Given 9 crystals with the Heusler structure, we look for one whose minimum optical phonon frequency equals 191.00 cm⁻¹ within 4.00 cm⁻¹, calculating candidates one by one with LDA in GPAW. The table lists the known mean atomic mass of every candidate.

```
candidate  mean atomic mass (u)
Li2AuAs                   71.44
TiTaNb2                  103.66
TaGaPt2                  160.21
TiCo2Sn                   71.11
TiGaAu2                  127.88
TiTaMo2                  105.18
HfInAg2                  127.26
TiTaCu2                   88.98
Ti2CuMo                   63.81
```

In earlier results for crystals with the Heusler structure, crystals with a higher mean atomic mass mostly have a lower minimum optical phonon frequency. This rule, which applies to crystals with the Heusler structure, directs the search.

1. For HfInAg2, the first candidate, the calculation gives 114.97 cm⁻¹.
2. This is too low, so a crystal with a lower mean atomic mass is tried next: TiTaCu2, whose mean atomic mass is 88.98 u. It gives 131.97 cm⁻¹.
3. The result falls short of the target. We therefore choose Ti2CuMo, whose mean atomic mass is lower (63.81 u), and obtain 188.94 cm⁻¹.

The search therefore ends with this crystal.